This workflow looks for the pressure that brings the band gap of AlB7N8 (Pmm2) to 1.62 eV, with a tolerance of 0.02 eV. The calculations use PBE+D3(BJ) in VASP. Only the settings 0, 1, 2 and 3 GPa can be computed.

The starting point is 0 GPa, and the result there is 2.04 eV. Because the first run was made at an extreme setting and came out too high, every remaining choice lies on one side of it. The workflow therefore moves to 2 GPa, and this run returns 1.74 eV.

A straight line through the last two runs reaches the target at about 2.8 GPa. The nearest available setting is 3 GPa, which gives 1.63 eV. With 1.63 eV at 3 GPa, the target is met, and the search ends after three runs.